**Search for a given formation energy among crystals that contain potassium**

To find which of 8 crystals that contain potassium came to a formation energy of -2.789 eV/atom, within 0.100 eV/atom, candidates were calculated singly in SIESTA with vdW-DF2. Below, each candidate is listed with its volume per atom, taken from earlier calculations.

| candidate | volume per atom (Å³) |
|---|---|
| K5NaS3 (P-62m) | 33.311 |
| RbKCa2F6 (Fm-3m) | 18.451 |
| K7LiS4 (P-43m) | 32.581 |
| RbKMg2F6 (Fm-3m) | 14.096 |
| RbKCd2F6 (Fm-3m) | 18.463 |
| RbKZn2F6 (Fm-3m) | 14.896 |
| K5NaTe3 (P-62m) | 43.805 |
| K5NaSe3 (P-62m) | 36.920 |

For crystals that contain potassium, earlier results indicated that the formation energy was mostly higher where the volume per atom was larger. This rule guided the search.

RbKMg2F6 was calculated first. Its formation energy was -3.680 eV/atom.

The value lay below the target, so RbKCd2F6, with a larger volume per atom (18.463 Å³), followed. It gave -2.763 eV/atom.

This was the crystal sought, and the search ended after two runs.